To find the biaxial strain in the (001) plane that gives Al2Ru (Fddd) a maximum zone-centre phonon frequency without LO shift of 483.5 cm⁻¹ within 0.7 cm⁻¹, I ran PBEsol calculations in ABINIT. We can only run the calculations at -3, -2, -1 and 0 %.

I started at 0 %, which gives 469.8 cm⁻¹. With the first run at the limit of the range giving a value that was too low, every remaining setting lies on one side of it. Next in line was -2 %, which gave 478.2 cm⁻¹. A straight line through the last two runs reaches the target at about -3.3 %. The nearest available setting is -3 %, which gives 483.8 cm⁻¹. That is close enough to 483.5 cm⁻¹, so no further runs are needed.